Finding the biaxial strain in the (0001) plane that gives Ti3TaCo12 (R-3m) a chosen volume per atom

The goal is the biaxial strain in the (0001) plane at which Ti3TaCo12 (R-3m) has a volume per atom of 11.15 Å³, to within 0.03 Å³. Each run uses LDA in VASP. Runs are possible only at -1.2, 0, +1.2 and +2.4 %.

The first run, at +1.2 %, gives 10.99 Å³. So far the result is too low. We know that stretching a crystal usually gives it more volume. That points to +2.4 %, which gives 11.17 Å³. This is within the tolerance. The search ends.